This search asks which biaxial strain in the (001) plane gives Al4SbAs3 (P-43m) a mean nearest-neighbour distance of 2.529 Å, to within 0.001 Å. Each step is a PBE calculation in VASP. Only the settings -0.75, 0, +0.75 and +1.5 % are available for calculation.

At 0 %, the calculation returns 2.523 Å.

So far the result is too low, and physics points the way: stretching a crystal usually moves its atoms apart. The search therefore tries +0.75 % and obtains 2.529 Å.

That meets the target of 2.529 Å within the tolerance, so no further runs are needed.